We seek a crystal among 14 crystals that contain aluminium with an effective hole mass of 1.246 mₑ, within 0.100 mₑ. The effective hole mass is computed for one candidate at a time. The calculations use PBE in SIESTA. The geometry of each crystal was first relaxed with PBEsol. The table gives the minimum direct gap for each candidate. These values come from earlier calculations.

| candidate | minimum direct gap (eV) |
|---|---|
| MgAl2O4 (spinel) | 5.33 |
| Y3AlIn2N6 (P31m) | 1.05 |
| Al2In3P5 (R3m) | 1.41 |
| LaAl2SbO6 (R32) | 1.86 |
| AlGa3O6 (Cm) | 2.81 |
| ScAl2GaN4 (R-3m) | 2.22 |
| InAlSb2 (F-43m) | 0.67 |
| Al6AsP5 (Pm) | 1.45 |
| NbAlPb2O6 (P4/mmm) | 0.78 |
| YAl2GaN4 (Pm) | 2.77 |
| ScAlInN3 (I4mm) | 0.95 |
| Sc3Al5N8 (Cm) | 3.42 |
| LuAlGa2O6 (R3) | 3.32 |
| AlHO2 (Pa-3) | 5.48 |

Earlier results for crystals that contain aluminium show a pattern. Those with a larger minimum direct gap mostly have a larger effective hole mass. This guides the choice.

1. First candidate: ScAl2GaN4, with an effective hole mass of 0.690 mₑ.
2. The value falls short of the target. We pick a larger minimum direct gap. AlGa3O6 has 2.81 eV and yields 3.443 mₑ.
3. The last two results define a straight line. It reaches the target at a minimum direct gap of roughly 2.34 eV. The nearest candidate left is YAl2GaN4, at 2.77 eV, which gives 2.215 mₑ.

Result: no crystal found. According to the rule that guided the search, the minimum direct gap should fall between 2.22 eV and 2.77 eV. The untried candidates all lie outside this range. The nearest value came from ScAl2GaN4, with 0.690 mₑ. In total, three runs were made.